### Search among crystals that contain gallium for a chosen maximum zone-centre phonon frequency without LO shift

Which of 12 crystals that contain gallium has a maximum zone-centre phonon frequency without LO shift of 739 cm⁻¹, within 20 cm⁻¹? The maximum zone-centre phonon frequency without LO shift is calculated for one candidate at a time with PET-MAD-S 1.6+D3(BJ) in UPET 0.3.1. For each candidate, the bulk modulus is known from earlier calculations. The values follow.

```
candidate          bulk modulus (GPa)
GaInSe2 (P-3m1)                 30.70
Ga2TeSe (R3m)                   28.52
Sc2Al2GaN5 (C2/m)              228.99
AlGaInP3 (P3m1)                 76.10
GaIn2SbP2 (P3m1)                60.98
Ga5InTe6 (Cm)                   24.34
Ga6InAs7 (R3m)                  63.39
AlGa2As3 (Cmc2_1)               69.53
Ga3InS4 (P3m1)                  37.80
GaAgTeS (R3m)                   48.17
AlGa3P2N2 (Cm)                 121.07
Ga2InSbAs2 (P3m1)               55.36
```

Earlier results for crystals that contain gallium show that a higher bulk modulus mostly goes with a higher maximum zone-centre phonon frequency without LO shift. This guides the choice of candidates. First candidate: Ga3InS4, with a maximum zone-centre phonon frequency without LO shift of 352 cm⁻¹. The value falls short. Moving to a higher bulk modulus, the next candidate is AlGa3P2N2 (121.07 GPa). It gives 673 cm⁻¹. The result is below the target. The next candidate should have a higher bulk modulus. Sc2Al2GaN5, at 228.99 GPa, gives 760 cm⁻¹. Search closed without a match after three runs. The results so far and the search rule put the wanted bulk modulus between 121.07 GPa and 228.99 GPa. No untried candidate has a bulk modulus in that interval. The closest result was that of Sc2Al2GaN5, at 760 cm⁻¹.